Here we have 10 crystals that contain carbon, and we want the one whose Young's modulus is 233 GPa, within 9 GPa. We'll compute Young's modulus candidate by candidate with SevenNet-0 in SevenNet. Earlier calculations give us the volume per atom for each candidate, listed here:

```
candidate           volume per atom (Å³)
Si7GeC8 (R3m)                       10.7
Ta3Cr2WC6 (P3)                      11.0
Ti2CN (P4/mmm)                       9.9
Ta5NbC6 (C2/m)                      11.3
Ag2CS3 (Cmc2_1)                     20.7
Hf3Mo3C2N4 (P-3m1)                  11.4
HfMoCN (I-4m2)                      11.3
TiWC2 (P4/mmm)                      10.3
TaW2C3 (P-6m2)                      11.0
Mn6InSnC2 (P4/mmm)                  12.0
```

In crystals that contain carbon, the trend from earlier results is that the Young's modulus is mostly lower where the volume per atom is larger. We'll let that guide the choice.

The first candidate is TaW2C3, which gives 324 GPa. Since the result is above the target, we pick Mn6InSnC2 with its larger volume per atom of 12.0 Å³. That gives 124 GPa. From a straight line through the last two results, the target sits at about 11.5 Å³ in volume per atom. Nearest of the remaining candidates is Hf3Mo3C2N4 (11.4 Å³), which gives 232 GPa. That matches the target of 233 GPa within the tolerance, so this crystal is the one we wanted.